We look for the strain along [100] under uniaxial stress that brings the band gap of In2SeS (Pm) to 0.58 eV, with a tolerance of 0.01 eV. The calculations use PBE+D3(BJ) as implemented in VASP 6.6.1. The choice is restricted to the settings -3, -2, -1 and 0 %, since runs are possible at these values only.

We start at 0 %, which gives 0.52 eV.

Next came -1 %, which gave 0.58 eV. It was chosen because the first run, made at the outermost setting, had produced a value that was too low, leaving only the settings on one side.

Since this lies within the tolerance, no further runs are needed.